### Searching among crystals that contain phosphorus for a prescribed maximum zone-centre phonon frequency without LO shift

To identify which of 10 crystals that contain phosphorus reaches a maximum zone-centre phonon frequency without LO shift of 713.54 cm⁻¹ within 6.00 cm⁻¹, the maximum zone-centre phonon frequency without LO shift is calculated candidate by candidate with r2SCAN+D4 as implemented in VASP 6.6.1.

For each candidate, the volume per atom obtained in earlier calculations is given in the table below.

```
candidate  structure  volume per atom (Å³)
InP         wurtzite                 25.48
AlP         wurtzite                 20.31
In2AsP          P3m1                 26.81
Ga2AsP         P-4m2                 21.21
AlB2AsP2       I-4m2                 14.95
In2AsP         P-4m2                 26.80
GaAlP2          P3m1                 20.18
AlInP2          P3m1                 22.75
Ga2AsP          P3m1                 21.21
GaP         wurtzite                 20.01
```

Among crystals that contain phosphorus, a larger volume per atom has been found in earlier results to go mostly with a lower maximum zone-centre phonon frequency without LO shift, and the selection was guided accordingly. For Ga2AsP (P3m1), the first crystal calculated, the maximum zone-centre phonon frequency without LO shift comes out as 362.70 cm⁻¹. The result lies below the target. Accordingly, AlB2AsP2, whose volume per atom of 14.95 Å³ is smaller, is calculated next and gives 709.52 cm⁻¹. The target of 713.54 cm⁻¹ is reached within the tolerance, and the search was completed after two runs with this crystal.